# Which of the crystals that contain selenium has the mean nearest-neighbour distance we need

Among 11 crystals that contain selenium, the aim was to find one whose mean nearest-neighbour distance is 2.5862 Å, give or take 0.0200 Å. Each candidate was calculated in turn with PET-OMAD-S, using UPET. The mean atomic mass of every candidate is already known and is listed below.

```json
[
  {"candidate": "Sc2GeSe2S2 (Imm2)", "mean atomic mass (u)": 54.94},
  {"candidate": "Cu2Se (antifluorite)", "mean atomic mass (u)": 68.69},
  {"candidate": "MgSe (P4_2/mnm)", "mean atomic mass (u)": 51.64},
  {"candidate": "CdHg3Se2S2 (P3m1)", "mean atomic mass (u)": 117.03},
  {"candidate": "Hg2SeS (Cm)", "mean atomic mass (u)": 128.05},
  {"candidate": "SnPb2Se3 (Cmcm)", "mean atomic mass (u)": 128.34},
  {"candidate": "ZnCd2HgSe2S2 (P3m1)", "mean atomic mass (u)": 89.11},
  {"candidate": "AlGaSe3 (R3c)", "mean atomic mass (u)": 66.72},
  {"candidate": "MgCdSe2 (R-3m)", "mean atomic mass (u)": 73.66},
  {"candidate": "Pb4Se3S (Imma)", "mean atomic mass (u)": 137.22},
  {"candidate": "CuSe3 (P4/mmm)", "mean atomic mass (u)": 75.11}
]
```

I chose candidates with one trend in mind: in earlier results for crystals that contain selenium, those with a higher mean atomic mass tend to have a larger mean nearest-neighbour distance.

First up was Sc2GeSe2S2, at 2.5659 Å. With the result too low, I turned to AlGaSe3, which has a higher mean atomic mass (66.72 u), and obtained 2.5230 Å. With AlGaSe3 the search went backwards, despite the rule of thumb, so the mean atomic mass evidently isn't everything. Since the result is below the target, I picked CuSe3, whose mean atomic mass is higher, at 75.11 u. It came out at 2.3842 Å. The value for CuSe3 moved away from the target rather than towards it, a sign that the mean atomic mass alone doesn't decide things. Being below the target, this pointed towards a higher mean atomic mass, so I took CdHg3Se2S2 next, with a mean atomic mass of 117.03 u, and got 2.5644 Å. Going by a straight line through the last two results, the target should lie at a mean atomic mass near 122.10 u. I chose Hg2SeS (128.05 u), the closest of those not yet tried, and got 2.5725 Å. So this is the crystal in question, and the search ended after five runs.